Finding a crystal with the wanted mean nearest-neighbour distance among crystals that contain zirconium

Using SevenNet-l3i5 in SevenNet 0.13.0, we go through 11 crystals that contain zirconium one by one, looking for a mean nearest-neighbour distance of 2.0928 Å within 0.0300 Å.

The following table gives the known mean atomic mass of each candidate.

| candidate | structure | mean atomic mass (u) |
|---|---|---|
| Zr3HfN4 | P4/mmm | 63.5 |
| ZrTiMo2C4 | C2/m | 47.4 |
| BaSc2ZrO6 | R32 | 41.4 |
| Zr3Al3PdRh2 | P-62m | 74.1 |
| ZrHf2CN2 | P-3m1 | 81.4 |
| Zr4CuHg | P4/mmm | 104.8 |
| ZrWO5 | I4mm | 50.7 |
| NaLaZr2O6 | P4/mmm | 44.0 |
| Zr2CO | P4/mmm | 52.6 |
| ZrNbGe2O8 | P-4m2 | 38.1 |
| Zr2TaVC2N2 | Pm | 58.3 |

For crystals that contain zirconium, earlier calculations suggest that the mean atomic mass and the mean nearest-neighbour distance tend to rise together: a higher mean atomic mass mostly means a larger mean nearest-neighbour distance. That guides which candidate to try.

The search begins with NaLaZr2O6. Its mean nearest-neighbour distance is 2.2397 Å. Being too high, this points towards a lower mean atomic mass. The candidate ZrNbGe2O8, with a mean atomic mass of 38.1 u, gives 1.9694 Å. A straight line through the last two results puts the target at a mean atomic mass of about 40.8 u. Of the candidates left, BaSc2ZrO6 comes nearest (41.4 u), and it gives 2.0847 Å. This crystal meets the requirement, which finishes the search after three runs.